### Screening crystals that contain boron for a chosen degree of spin polarisation near the Fermi level

We are looking for a degree of spin polarisation near the Fermi level of 101 %, within 3 %, among 11 crystals that contain boron. The degree of spin polarisation near the Fermi level is calculated for one crystal at a time, with PBEsol in VASP. All crystal structures were first relaxed with PBE, and the calculations were then done on those structures.

Each candidate's mean atomic mass is known in advance and listed here.

```
candidate         mean atomic mass (u)
VGe2B (R3m)                       51.8
FeCoB2 (I-4m2)                    34.1
VMnB2O6 (R-3)                     22.3
RuBC (P-6m2)                      41.3
FeCoB2 (Amm2)                     34.1
Zr2CrB2 (P4/mbm)                  51.2
FePdB2 (Amm2)                     46.0
FeB (Pnma)                        33.3
FeNiB2 (Amm2)                     34.0
FePdB2 (I-4m2)                    46.0
CoBC (P-6m2)                      27.3
```

Among crystals that contain boron, a higher mean atomic mass has mostly gone with a lower degree of spin polarisation near the Fermi level in earlier results, which tells us where to look.

Our first calculation is for FeCoB2 (Amm2), and it gives a degree of spin polarisation near the Fermi level of 33 %. Since the result is too low, CoBC comes next. Its mean atomic mass of 27.3 u is lower. The calculation gives 87 %. A straight line through the last two results puts the target at a mean atomic mass of about 25.5 u. Of the remaining candidates, VMnB2O6 comes nearest (22.3 u), and it gives 100 %. So this crystal is the one we were looking for.